## Which biaxial strain in the (0001) plane gives LaCuO2 (R-3m) the wanted volume per atom

The question is at which biaxial strain in the (0001) plane the volume per atom of LaCuO2 (R-3m) reaches 18.70 Å³, within 0.03 Å³. I answered it with PBE calculations in the unnamed plane-wave code. Calculations can only be done at -1.5, -0.75, 0, +0.75 and +1.5 %.

The first run, at +0.75 %, gives 18.55 Å³.
So far the value is too low. The next setting follows from the fact that stretching a crystal usually gives it more volume, which points to +1.5 %. Its result is 18.72 Å³.
With this result inside the tolerance, the search is complete after two runs.
An interpolation between the runs puts the exact value of 18.70 Å³ at roughly +1.412 %.